What we want is the biaxial strain in the (001) plane at which HfSn3O8 (C2/m) has a density of 7.198 g/cm³, give or take 0.006 g/cm³. To find it, we run SevenNet-l3i5 calculations in SevenNet. The runs available to us cover 0, +0.8, +1.6 and +2.4 %, and nothing in between.

We start at +1.6 % and get 7.162 g/cm³. We are too low at this point. The physics helps here: stretching a crystal usually lowers its density. So we move to +0.8 %, and that gives 7.201 g/cm³. So we are within the tolerance of the target and can stop here. If we interpolate between the runs, we'd hit exactly 7.198 g/cm³ at roughly +0.862 %.